**Search over share of As replaced by P for a target lattice parameter a in GaAlAs2 (Pmn2_1)**

For GaAlAs2 (Pmn2_1), the goal is a lattice parameter a of 3.8925 Å within 0.0080 Å, and the share of As replaced by P that gives it is sought through PBEsol calculations in Quantum ESPRESSO 7.5. Runs are possible at 0, 25, 50, 75 and 100 % only, so the answer has to be one of these settings.

A first run is made at 0 % and gives 4.0129 Å. With the first setting already at the limit of the range and its result too high, every remaining candidate lies on one side. Next in line is 25 %, with a result of 3.9734 Å. A straight line through the last two runs reaches the target at about 76 %. The nearest available setting is 75 %, which gives 3.8939 Å. Here the target of 3.8925 Å is met within the tolerance, after three runs in total.